Locating the pressure that gives CuBiTe2 (R-3m) a chosen Fermi velocity

The aim is to find the pressure at which the Fermi velocity of CuBiTe2 (R-3m) reaches 7.54 ×10⁵ m/s, to within 0.06 ×10⁵ m/s. Calculations with PBEsol in SIESTA 5.4.2 are used for this. Each structure had first been relaxed with r2SCAN. Only the following settings can be calculated: 0, 1.5, 3 and 6 GPa.

First run: 6.39 ×10⁵ m/s at 0 GPa.

Too low at the first, end-of-range setting. That leaves settings on one side only. The next, 3 GPa, gives 7.03 ×10⁵ m/s.

A straight line through the last two runs reaches the target at about 5.4 GPa. The nearest available setting is 6 GPa, which gives 7.56 ×10⁵ m/s.

That is close enough to 7.54 ×10⁵ m/s, and the search finishes here.